### Controlling the volume per atom of Al2AsP (R3m) through the strain along [0001] under uniaxial stress

Which strain along [0001] under uniaxial stress brings the volume per atom of Al2AsP (R3m) to 21.418 Å³, within 0.010 Å³, was established by successive GFN1-xTB calculations with tblite. Calculations are available only at -0.5, 0, +0.5 and +1 %, so the search is confined to these settings.

At 0 %, the initial run yields 21.446 Å³. It is known that stretching a crystal usually gives it more volume. As the result so far was too high, the search continued with -0.5 %, yielding 21.388 Å³. The search thus closes without a match. The results at -0.5 % and 0 % lie on either side of the target of 21.418 Å³, with 0 % the nearer at 21.446 Å³, but neither is within the tolerance. Joining the two results by a straight line puts the target at approximately -0.24 %.